### Determination of the biaxial strain in the (001) plane required for a given minimum direct gap of KLaSn2O6 (P4/mmm)

We determine the biaxial strain in the (001) plane for which the minimum direct gap of KLaSn2O6 (P4/mmm) comes to 1.22 eV, within 0.01 eV, by a sequence of calculations with PBE in SIESTA. At settings other than 0, +0.5, +1 and +1.5 %, no runs could be done.

A first run is made at 0 %. It gives 1.42 eV. Since the search began at an end of the range and the result there is too high, only one side of the range is left to examine. The calculation at +0.5 % gives 1.35 eV. A straight line fitted through the two latest points meets the target near +1.43 %. The closest setting available, +1.5 %, yields 1.22 eV. With this value the tolerance is met, and the search is complete.